Finding the pressure that gives GdYN2 (P-6m2) a chosen lattice parameter c

The question here is at which pressure the lattice parameter c of GdYN2 (P-6m2) reaches 4.7764 Å, within 0.0070 Å. We answer it with PBEsol calculations in the unnamed plane-wave code. The available settings are limited to 0, 5, 10 and 15 GPa.

We start at 0 GPa and get 4.9086 Å. Our current value is too high, and pressure usually shortens the lattice parameters. The search therefore moves to 5 GPa, which gives 4.8593 Å.

The last two runs, joined by a straight line, put the target at roughly 13.4 GPa. At 15 GPa, the closest setting to that, the result is 4.7761 Å. That is within the tolerance, so the search ends here.

The following table gathers every run described so far, listed in the order they were made.

```
pressure (GPa)   c (Å)
0               4.9086
5               4.8593
15              4.7761
```